Which strain along [100] under uniaxial stress gives BaAgSeF (P4/nmm) the wanted mean nearest-neighbour distance

The question here is which strain along [100] under uniaxial stress brings the mean nearest-neighbour distance of BaAgSeF (P4/nmm) to 2.7007 Å, within 0.0007 Å. I ran HSE06 in the unnamed code to find it. The available runs cover 0, +1, +2 and +3 % and nothing in between.

My first calculation is at 0 %. It gives 2.7140 Å. My first run used a setting at one end of the available range, and the value came out too high. That left only the settings on one side. I ran +2 % next, and it gave 2.7055 Å.

From a straight line through the last two runs I expect the target near +3.1 %, so I go to +3 %, the closest available. The result is 2.7007 Å. This lies close enough to the target of 2.7007 Å, and I stopped after three runs.